This part asks at which strain along [100] under uniaxial stress the volume per atom of SmAsO4 (I4_1/a) comes to 12.19 Å³, with a tolerance of 0.01 Å³. To answer this, calculations were run with PBEsol in VASP 6.6.1. No settings other than -3.6, -2.4, -1.2 and 0 % can be used in the calculations.

At -2.4 %, the first calculation gives 12.15 Å³. Because stretching a crystal usually gives it more volume, and the value at this point is too low, it makes sense to move to 0 %. This run gave 12.22 Å³. Following a straight line through the last two points, the target should be reached at about -1.0 %. At -1.2 %, the closest setting available, the result is 12.19 Å³. The result is within the tolerance, so the search is complete after three runs.